The aim here is to find the biaxial strain in the (001) plane at which K3AuO (Pm-3m) has a longitudinal speed of sound of 3.216 km/s, give or take 0.005 km/s, using calculations with PBEsol in Quantum ESPRESSO 7.5. The choice is limited, as the calculations can be carried out only at -1.5, -1, -0.5 and 0 %.

The first run, at 0 %, gives 3.123 km/s. The search began at an extreme setting, and the result came out too low. That leaves settings on one side only. Trying −1 % next gives 3.184 km/s. The linear estimate from the two latest runs is about −1.52 %. Running at −1.5 %, the nearest possible setting, gives 3.217 km/s. That is within the tolerance, so the search stops here.

The full sequence of calculations, as described above, is set out in the table below.

| strain (%) | longitudinal speed of sound (km/s) |
|---|---|
| 0 | 3.123 |
| −1 | 3.184 |
| −1.5 | 3.217 |